Calculations with LDA in GPAW 26.7.0, one candidate at a time, are used to find which of 12 crystals of space group P3m1 has a volume per atom of 31.821 Å³, within 0.600 Å³.

To guide the search, we use the mean atomic mass of each candidate, which is already available:

```json
[
  {"candidate": "YScAlN3", "mean atomic mass (u)": 33.81},
  {"candidate": "Zn2AsBr", "mean atomic mass (u)": 71.40},
  {"candidate": "Ge11Sn", "mean atomic mass (u)": 76.47},
  {"candidate": "In2PN", "mean atomic mass (u)": 68.66},
  {"candidate": "Co2NiSi2", "mean atomic mass (u)": 46.55},
  {"candidate": "Al2GaInN4", "mean atomic mass (u)": 36.82},
  {"candidate": "Ga2PN", "mean atomic mass (u)": 46.11},
  {"candidate": "AlWMoC", "mean atomic mass (u)": 79.70},
  {"candidate": "HfTeSe", "mean atomic mass (u)": 128.35},
  {"candidate": "GaB2As3", "mean atomic mass (u)": 52.68},
  {"candidate": "Al2PN", "mean atomic mass (u)": 24.74},
  {"candidate": "InAuTe2", "mean atomic mass (u)": 141.75}
]
```

For crystals of space group P3m1, earlier results suggest that the volume per atom tends to be larger when the mean atomic mass is higher. We let this guide the search.

For the first candidate, AlWMoC, we obtain a volume per atom of 12.653 Å³.

The value falls short, which points to a crystal with a higher mean atomic mass. For InAuTe2 (mean atomic mass 141.75 u) the calculation yields 31.697 Å³.

This is the crystal we were looking for, so the search ends after two runs.